We want the biaxial strain in the (001) plane at which CuBS2 (I-42d) has a minimum direct gap of 1.577 eV, to within 0.007 eV, and we find it with PBEsol calculations in Quantum ESPRESSO. Runs are possible at -0.5, 0, +0.5 and +1 %, and at no other settings.

We start at -0.5 % and get 1.666 eV. The opening run sat at one end of the range of settings, and its value was too high. With only one direction left to explore, we move to +0.5 %, which produces 1.576 eV. With this result inside the tolerance, the search is complete after two runs.